Using MACE 0.3.16 with MACE-MPA-0, 13 crystals that contain nitrogen are screened one at a time for a density of 7.776 g/cm³, within 0.300 g/cm³. Each candidate's mean atomic mass is available beforehand, as listed here.

```
candidate      structure  mean atomic mass (u)
YScAlN3             Imm2                    34
YAlInN3             P2_1                    45
Al2GaInP2N2           Pm                    41
GaN          zinc blende                    42
Hf2TiTaN4           P2/m                    80
TiTa2NbN4           P3m1                    70
ZrHf3N4             Cmmm                    85
Hf3CrN4            Pm-3m                    80
AlBN2               P3m1                    16
ScAl4InN6           P3m1                    29
VCo3N              Pm-3m                    48
YSc4N5              I4/m                    34
TaNbN2              P321                    75
```

Guided by earlier results for crystals that contain nitrogen, where a higher mean atomic mass mostly came with a higher density, the search picks candidates accordingly. Starting with TiTa2NbN4 gives a density of 11.115 g/cm³. Next, VCo3N, picked for its lower mean atomic mass of 48 u because the last value was too high. It returns 7.830 g/cm³. The crystal meets the requirement, so no further candidates are checked. Total: two runs.